## Which biaxial strain in the (001) plane gives the target density for AuCl3 (P2_1/c)

To find out which biaxial strain in the (001) plane brought the density of AuCl3 (P2_1/c) to 4.76 g/cm³ (within 0.01 g/cm³), I did a series of calculations in VASP 6.6.1 with r2SCAN+D3(BJ). The calculations could only be run at 0, +0.75, +1.5 and +2.25 %.

At +0.75 %, the first result was 4.82 g/cm³. Since stretching a crystal usually lowers its density and the current value was too high, the next run went to +2.25 %. That run gave 4.76 g/cm³. The result was within the tolerance, which ended the search after two runs.